## Selecting from crystals that contain nitrogen a crystal with a required band gap

The question in this section is which of 13 crystals that contain nitrogen has a band gap of 3.51 eV, to within 0.10 eV. The band gap was calculated one candidate at a time with HSE06@PBE in GPAW. Before these calculations, the structures were relaxed using a different method, r2SCAN. The table below gives the mean atomic mass of every candidate, which was known beforehand.

| candidate | mean atomic mass (u) |
|---|---|
| NaN3 (P4/mmm) | 16.3 |
| Ga2InN3 (C222) | 49.4 |
| Hg2Ge2N3Cl3 (R3) | 69.5 |
| YAl2GaN4 (C2/m) | 33.6 |
| B6PN5 (Cm) | 13.8 |
| Y5GaN6 (Amm2) | 49.9 |
| Ca2LiMg2B3N6 (Fmmm) | 18.0 |
| ZrSiN2O (Cc) | 32.7 |
| Y3GeN3O2 (Fmm2) | 45.9 |
| Si2N2O (Cmc2_1) | 20.0 |
| KCSN (Pbcm) | 24.3 |
| AlGaIn4N6 (Cm) | 53.3 |
| BaGe6N8 (Imm2) | 45.7 |

Among crystals that contain nitrogen, previous results show that the band gap is mostly smaller where the mean atomic mass is higher, so the choice was guided by the mean atomic mass.

For the first candidate, BaGe6N8, the band gap is 4.22 eV. As this is too high, a crystal with a higher mean atomic mass was needed, and AlGaIn4N6, at 53.3 u, gives 1.62 eV. The last two results give a linear estimate of about 47.8 u for the mean atomic mass. Among those left, Ga2InN3 comes nearest at 49.4 u, and its result is 1.81 eV. The result falls short of the target, so Y3GeN3O2 was chosen for its lower mean atomic mass (45.9 u). It gives 3.57 eV. As this falls within the tolerance, this crystal is the one sought, and no further crystals were examined.